Calculations with LDA in SIESTA 5.4.2 are used to find at which number of layers the minimum direct gap of MoSe2 (P6_3/mmc) equals 1.487 eV, within 0.004 eV. Structural relaxation was done beforehand with PBE+D3(BJ), a different method from that of the calculations themselves. Calculations are available only at 1, 2, 3 and 5 layers.

At 1 layer, the first calculation gives 1.575 eV. At the first setting, which lies at the edge of the range, the value was too high. The search continues on the only side left, with 2 layers, and the result is 1.530 eV.

The direction was right, but the step was too short. A run at 3 layers, further along, gives 1.504 eV. That moved toward the target without reaching it. The next run goes further, to 5 layers, and gives 1.489 eV. The target is reached within the tolerance, and the search finishes here.